Using MACE-MPA-0 in MACE, we search for the strain along [001] under uniaxial stress at which the uniaxial stress of ZrO2 (P4_2/nmc) equals 3.0 GPa to within 0.6 GPa. We should keep in mind that runs are possible only at -2.4, -1.2, +1.2 and +2.4 %.

At -1.2 %, the first calculation gives a value of -3.3 GPa.

To correct a value that is too low, we use the fact that more stretching needs more tensile stress. It points to +1.2 % as the next setting, for which we find 2.9 GPa. This meets the target of 3.0 GPa within the tolerance, which brings the search to an end.